**Finding the pressure that gives Sn (diamond) its target volume per atom**

The question for Sn (diamond) is at which pressure its volume per atom reaches 33.3 Å³, within 0.1 Å³. We answer it with r2SCAN+D3(BJ) calculations in GPAW 26.7.0. The settings available for runs are 0, 0.5, 1 and 2 GPa, and only those.

First up is 0.5 GPa, giving 34.3 Å³. So far the result is too high. We know that pressure lowers the volume per atom, so that points to 1 GPa as the next setting. It gives 34.0 Å³. A linear estimate from the last two points puts the target near 2.17 GPa, so we run the closest setting, 2 GPa, and get 33.3 Å³. Close enough to the target of 33.3 Å³, so we are done after three runs.